# Adjustment of the change in volume per atom of Ca2FeMoBi4 (P-4m2) by variation of pressure

At which pressure does Ca2FeMoBi4 (P-4m2) attain a change in volume per atom of -8.5 %, within 0.4 %? The question was addressed by a series of MACE-MPA-0 calculations in MACE. No settings other than 1.5, 3, 4.5 and 6 GPa are accessible in the calculations.

The first setting tested was 1.5 GPa, giving -3.0 %. The first run was made at the extreme end of the available settings, and its result was too high. Only settings on one side therefore remain, and 3 GPa was taken next. It gave -5.5 %. A straight line through the last two runs reaches the target at about 4.8 GPa. The nearest available setting, 4.5 GPa, gave -7.7 %. The step was too small. A run further along, at 6 GPa, resulted in -9.6 %. It was found that -8.5 % falls between the results for 4.5 GPa and 6 GPa, which are neighbouring settings, while neither result is within the tolerance. The search was therefore ended without a match. 4.5 GPa is the closest, at -7.7 %. A linear estimate places the target at about 5.1 GPa.

A complete list of the runs, in the order in which they were performed, is given in the table below.

| pressure (GPa) | change in volume (%) |
|---|---|
| 1.5 | -3.0 |
| 3 | -5.5 |
| 4.5 | -7.7 |
| 6 | -9.6 |